It is to be found which of 10 crystals with the zinc-blende structure reaches a minimum direct gap of 4.852 eV to within 0.100 eV. For this, PBE0 calculations in PySCF are run on one candidate at a time. All calculations were performed on structures previously relaxed with r2SCAN. For all candidates, the mean atomic mass is known in advance. The values are given in the following table.

\begin{tabular}{lr}
\hline
candidate & mean atomic mass (u) \\
\hline
GaP & 50 \\
AlAs & 51 \\
LiBr & 43 \\
HgS & 116 \\
InP & 73 \\
AgBr & 94 \\
CuBr & 72 \\
BP & 21 \\
AlP & 29 \\
CdTe & 120 \\
\hline
\end{tabular}

In choosing candidates, use is made of earlier results for crystals with the zinc-blende structure, in which a smaller minimum direct gap was mostly found where the mean atomic mass was higher.

1. A first calculation was made for CuBr, giving 2.098 eV.
2. To bring the result up, a candidate with a lower mean atomic mass is needed. The next calculation is for BP, with a mean atomic mass of 21 u, and gives 5.125 eV.
3. From a straight line through the last two points, the target is expected at a mean atomic mass of about 26 u. The run was made for AlP, whose mean atomic mass of 29 u is closest, giving 4.921 eV.

This crystal is therefore taken to be the one sought, and the search is concluded after three runs.